The question here is which biaxial strain in the (110) plane gives ScNbSi2O8 (I-4m2) a volume per atom of 10.61 Å³, within 0.02 Å³, and we settled it with MACE-MPA-0 calculations in MACE. Calculations are available only at -3.6, -2.4, -1.2 and 0 %, so the answer is limited to these settings.

Starting at 0 %, we obtain 10.84 Å³.
So far the result is too high. Because stretching a crystal usually gives it more volume, the search continued with -1.2 % and obtained 10.73 Å³.
A linear estimate from the last two runs points to about -2.5 %. We used -2.4 %, as near to this as possible, and found 10.62 Å³.
This is within the tolerance, which ends the search after three runs.